The aim is to find the share of Cl replaced by Te that brings the maximum gap near the Fermi level of PbCl2 (sheet) to 2.418 eV, to within 0.020 eV. Each run is a calculation with HSE06 in VASP 6.6.1. Before these calculations, the structures were relaxed with a different method, PBEsol. Calculations are available only at 0, 4.17, 7.14 and 12.5 %.

The calculation at 12.5 %, the first in the series, gives 2.331 eV.

The search began at the end of the range of settings, where the result came out too low. This leaves settings on one side only. With 7.14 % the calculation gives 2.373 eV.

On a straight line through the last two runs, the target falls at roughly 1.4 %. The next run is therefore at 0 %, which gives 4.035 eV.

With the target between the results at 0 % and 7.14 %, 4.17 % is chosen next, between the two. It yields 2.430 eV.

The result is within the tolerance, and with that the search is complete after four runs.